Locating a target longitudinal speed of sound for KF (rock salt) by scanning the share of F replaced by H

For KF (rock salt), the share of F replaced by H giving a longitudinal speed of sound of 4.56 km/s within 0.02 km/s is sought through PBEsol calculations in VASP 6.6.1. The accessible settings are limited to 0, 25, 50, 75 and 100 %.

We start at 25 % and obtain 4.65 km/s. Above target after one run, the search continues at 75 %, with a result of 4.47 km/s. The linear estimate from the last two runs is about 50 %. At 50 %, nearest to it, the result is 4.55 km/s. Since this matches the target of 4.56 km/s within the tolerance, no further runs are needed.

In order of execution, the calculations discussed above are as follows.

| share replaced (%) | longitudinal speed of sound (km/s) |
|---|---|
| 25 | 4.65 |
| 75 | 4.47 |
| 50 | 4.55 |